We look for the biaxial strain in the (0001) plane that brings the mean nearest-neighbour distance of LaAl3C3 (P6_3/mmc) to 2.125 Å, with a tolerance of 0.001 Å, using SevenNet-0 calculations in SevenNet. The set of available settings is limited to -2.4, -1.2, 0, +1.2 and +2.4 %.

We start at 0 %, which gives 2.132 Å. The value so far is too high. Since stretching a crystal usually moves its atoms apart, the next setting should be -1.2 %, which gives 2.126 Å. That is within the tolerance, so the search finishes after two runs.